## The maximum zone-centre phonon frequency without LO shift of crystals of two elements: a search for a set value

The task is to find a crystal with a maximum zone-centre phonon frequency without LO shift of 451.7 cm⁻¹, within 10.0 cm⁻¹. There are 12 crystals of two elements to choose from. We calculate them one by one with PBE+D2 in Quantum ESPRESSO.

Earlier calculations give the mean nearest-neighbour distance of each candidate. The table below lists them.

| candidate | mean nearest-neighbour distance (Å) |
|---|---|
| Li2Se (antifluorite) | 2.594 |
| Mg4N (Pm-3m) | 2.339 |
| MgO (rock salt) | 2.101 |
| AlN (wurtzite) | 1.898 |
| GaP (wurtzite) | 2.343 |
| TiN (rock salt) | 2.120 |
| ZrN (rock salt) | 2.295 |
| Rb2Te (antifluorite) | 3.656 |
| MgCl2 (R-3m) | 2.513 |
| Rb2S (antifluorite) | 3.329 |
| NiGe (CsCl type) | 2.545 |
| Li2Te (antifluorite) | 2.788 |

For crystals of two elements, earlier results link mean nearest-neighbour distance and maximum zone-centre phonon frequency without LO shift. Where the mean nearest-neighbour distance is larger, the maximum zone-centre phonon frequency without LO shift is mostly lower. This helps us pick candidates.

1. The search begins with TiN, which gives 508.4 cm⁻¹.
2. The result is too high. A crystal with a larger mean nearest-neighbour distance should help. We choose Mg4N, at 2.339 Å, and get 453.0 cm⁻¹.

This crystal meets the target of 451.7 cm⁻¹. The search ends after two runs.